Searching among crystals of space group Pm for a crystal with a chosen minimum direct gap

Which of 14 crystals of space group Pm has a minimum direct gap of 2.3 eV, to within 0.1 eV? The minimum direct gap is calculated for one candidate after another with r2SCAN in GPAW 26.7.0. Before these calculations, all structures were relaxed with PBEsol. Known values of mean atomic mass for the candidates are collected below.

\begin{tabular}{lr}
\hline
candidate & mean atomic mass (u) \\
\hline
Ga2In2As3P & 78.10 \\
Al5GaN6 & 24.06 \\
Cd2Hg2Te3S & 130.11 \\
YAlGa2N4 & 38.92 \\
AlGa2As2P & 57.87 \\
YAlGa2As4 & 69.38 \\
SiGe & 50.36 \\
Mg4CdHgAs4 & 70.99 \\
MgSc2In2CdO8 & 41.73 \\
MgSc2Ga2CdO8 & 35.29 \\
CsRbGe2I6 & 112.50 \\
Al2GaInSe6 & 71.23 \\
Ga5In3P8 & 58.80 \\
AlGa5Sb6 & 92.18 \\
\hline
\end{tabular}

Guiding the choice is a rule from earlier results for crystals of space group Pm: as mean atomic mass rises, minimum direct gap mostly falls.

Starting with Al5GaN6, the calculation gives 3.9 eV. Since the result is above the target, YAlGa2As4 is chosen next for its higher mean atomic mass of 69.38 u. Its result is 0.8 eV. From the last two results, a straight line points to a mean atomic mass of about 47.45 u. Closest to that is SiGe, with 50.36 u, which gives 0.7 eV. That is further from the target than before, so the mean atomic mass of SiGe did not predict it well. The search continues. Since the result is too low, MgSc2Ga2CdO8 is chosen next for its lower mean atomic mass of 35.29 u, and it gives 3.1 eV. Next, YAlGa2N4 is chosen, since its mean atomic mass of 38.92 u lies nearest to the 40.31 u given by a straight line through the last two results. It gives 2.3 eV. The search is complete after five runs, since this crystal meets the target.